The aim is to find the share of S replaced by Se at which Mg3ZnS4 (Pm-3m) has a mean nearest-neighbour distance of 2.58 Å, to within 0.01 Å. The runs use PBEsol in VASP. We can only run the calculations at 0, 25, 50, 75 and 100 %.

Run one is at 100 %. It gives 2.70 Å.

The value from the first run, made at the extreme setting, is too high. With only one direction left, we take 50 % next. The result is 2.63 Å.

Following a straight line through the two latest results, the target should lie near 14 %. The run at 25 %, the nearest setting, gives 2.61 Å.

The last step went the right way but not far enough, so we go further, to 0 %. It gives 2.57 Å.

That result is close enough to the target of 2.58 Å, and we stop after four runs.

For exactly 2.58 Å, interpolation between the runs suggests a setting of about 6.3 %.